At which biaxial strain in the (001) plane does the effective hole mass of ZrTiO4 (I-4m2) come to 3.0 mₑ, within 0.1 mₑ? We answer this with calculations using r2SCAN in the unnamed code. Runs are possible only at -1, 0, +1 and +2 %, and the search therefore stays within this set.

Starting at 0 %, we find 2.7 mₑ.
We are below the target and do not yet know the direction, so we probe +2 %. The result is 2.4 mₑ.
The last step goes the wrong way, so we move to −1 %, on the other side. It gives 3.0 mₑ.
This lies within the tolerance, and the search ends after three runs.

Below we list the runs described so far, one row per run, in order of execution.

```
strain (%)  hole mass (mₑ)
0                      2.7
2                      2.4
−1                     3.0
```